The search concerns ZnCdTe2 (P3m1): which strain along [11-20] under uniaxial stress gives a band gap of 0.427 eV, within 0.005 eV? It is carried out with rev-vdW-DF2 in CP2K. No settings other than -3, -2, -1 and 0 % are available for runs.

The search begins at 0 %, which gives 0.457 eV. An extreme setting was used first and produced a result above the target. Only one side of the range is left to search. -1 % gave 0.426 eV. This is close enough to the target. The search was completed in two runs.